I search for the pressure at which the lattice parameter b of H2SeC6S2I2 (P-1) comes to 7.7778 Å, accepting a deviation of 0.0300 Å. Each run is an r2SCAN+rVV10 calculation in the unnamed code. Only the following settings can be computed: 0, 2, 4, 6 and 8 GPa.

Starting at 0 GPa, I get 8.3529 Å. The result is too high. I know that pressure usually shortens the lattice parameters, so the next setting is 2 GPa. It gives 8.1127 Å. From the last two points, a straight line gives roughly 4.8 GPa. The closest setting I can use is 4 GPa, and it gives 7.9655 Å.

A linear estimate from the last two runs puts the target at about 6.6 GPa. I use the nearest setting, 6 GPa, and obtain 7.8619 Å. The straight line through the last two runs crosses the target at about 7.6 GPa. I therefore calculate at 8 GPa, the nearest setting, which yields 7.7770 Å. That is close enough to the target of 7.7778 Å, and I stop.